Our aim is a maximum zone-centre vibration frequency of 332 cm⁻¹ for PbF2 (fluorite), within 2 cm⁻¹. The setting to vary is the share of Pb replaced by Hg, and each run is a PBEsol calculation in VASP. Runs can be done at 0, 25, 50, 75 and 100 %, but not at any setting in between or beyond.

A first calculation at 0 % yields 327 cm⁻¹.

Starting at one end of the range gave a value below what we want. From here the search can only go one way, so we try 25 %. The result is 333 cm⁻¹. That meets the target of 332 cm⁻¹. The search is complete after two runs.